### Finding the strain along [010] under uniaxial stress that gives MgGe2SnSb4 (Cm) a chosen uniaxial stress

For MgGe2SnSb4 (Cm), the uniaxial stress depends on the strain along [010] under uniaxial stress. The search seeks a uniaxial stress of 0.88 GPa, within 0.10 GPa. The calculations use VASP with r2SCAN. Runs can be made at -3, -1.5, +1.5 and +3 % only.

The first run, at -1.5 %, gives -1.58 GPa. The last result was too low. In general, more stretching needs more tensile stress. This led to +3 % as the next setting, with a result of 1.28 GPa.

The runs at -1.5 % and +3 % enclose the target. The next run, at +1.5 %, gives 0.92 GPa. This is close enough to the target. The search took three runs in all.